### Finding the strain along [1-100] under uniaxial stress that gives HfS2 (CdI2 type) the wanted minimum direct gap

At which strain along [1-100] under uniaxial stress does the minimum direct gap of HfS2 (CdI2 type) reach 3.139 eV, within 0.004 eV? I answer this question with G0W0@HSE06 calculations in VASP 6.6.1. For the structures themselves I relied on a prior relaxation with r2SCAN+D3(BJ). The settings at which I am able to carry out runs are 0, +1, +2 and +3 %.

A run at 0 % comes first, and it yields 3.149 eV.
Since I began at an extreme setting and the value was too high, every remaining candidate lies on one side of it. I therefore move to +1 % and obtain 3.147 eV.
The change was in the right direction, though not large enough. A run further on, at +2 %, yields 3.128 eV.
I have to stop here without a setting that works. The target, 3.139 eV, falls between the results for +1 % and +2 %, and these are adjacent settings. The nearer result belongs to +1 % (3.147 eV). Linear interpolation gives about +1.4 % for the target.